**Selection of crystals of space group P3m1 that contain phosphorus by transverse speed of sound**

GFN1-xTB calculations in tblite are used to find, among 9 crystals of space group P3m1 that contain phosphorus, one with a transverse speed of sound of 2.741 km/s. A result within 0.050 km/s counts as a match. Candidates are calculated one by one.

Each candidate is listed below with its mean atomic mass, which is already known.

| candidate | mean atomic mass (u) |
|---|---|
| AlGa3SbP3 | 56.35 |
| Ga3AsP2 | 57.67 |
| In3AsP2 | 80.22 |
| Al3AsP2 | 36.30 |
| Al2Ga4As5P | 61.54 |
| GaIn2AsP2 | 72.71 |
| Al2InP3 | 43.62 |
| Ga2AsP | 61.34 |
| AlB5As2P4 | 29.56 |

The choice is guided by earlier results for crystals of space group P3m1 that contain phosphorus. In these, a higher mean atomic mass mostly comes with a lower transverse speed of sound. Starting with Al2Ga4As5P gives 2.595 km/s. Too low. Ga3AsP2 is chosen next for its lower mean atomic mass of 57.67 u. The result is 2.929 km/s. Linear estimate from the last two results: mean atomic mass of about 59.85 u. Nearest remaining candidate: Ga2AsP, at 61.34 u. Result: 2.759 km/s. This crystal is the match. The search took three runs.